For AlB3P4 (P-43m), the strain along [111] under uniaxial stress is varied until the minimum direct gap is within 0.01 eV of 0.82 eV. All runs use PBE in FLEUR MaX-R8.1. Structure relaxation was carried out with PBEsol prior to the calculations reported here. Runs exist for 0, +0.5, +1 and +1.5 % only. Other settings are not covered.

Starting value: 0.91 eV at 0 %. +0.5 % is run second. The first run used an extreme setting and gave too high a value, which leaves only settings on one side. The value for +0.5 % is 0.89 eV. The last step moved in the right direction but not far enough. The next run, at +1 %, gives 0.86 eV. A straight line through the last two runs reaches the target at about +1.67 %. The nearest available setting is +1.5 %, which gives 0.82 eV. That lies within the tolerance, so no further runs are made.